We want to find the pressure at which H10C14SNO (P2_1/c) has a minimum direct gap of 1.326 eV, give or take 0.004 eV. To find it, we run PBEsol+D3(BJ) in VASP. Just so it's clear, the relaxation of the structures was done earlier, with r2SCAN+D3(BJ). Runs exist for 0, 0.5, 1, 1.5 and 2 GPa. Those are the only settings we can pick from.

So first we try 2 GPa. That gives 1.242 eV. So the opening run was at the edge of the range, and it gave too low a value. There is no room to go further out, which means every remaining candidate is on one side. We take 1.5 GPa next and get 1.263 eV. Using a straight line through the two latest runs, we'd expect the target at about 0.00 GPa. We run the nearest setting, 0 GPa, and get 1.325 eV. So the result falls within the tolerance, and the search is finished after three runs.